## Finding the share of Sb replaced by As that gives AlGa4Sb5 (Imm2) a chosen maximum zone-centre vibration frequency

This section looks for the share of Sb replaced by As at which AlGa4Sb5 (Imm2) has a maximum zone-centre vibration frequency of 332.17 cm⁻¹. A deviation of 1.00 cm⁻¹ is allowed. The calculations use MACE-MPA-0 in MACE. Results can be computed for 40, 60, 80 and 100 %, but not for any other setting.

A first run is made at 80 %. It gives 326.27 cm⁻¹. The result is below the target. With only one run, the direction is not yet known. A second run at 60 % gives 322.82 cm⁻¹. The last step was in the wrong direction. The search turns around. The run at 100 % gives 332.18 cm⁻¹. The target of 332.17 cm⁻¹ is met within the tolerance. The search took three runs.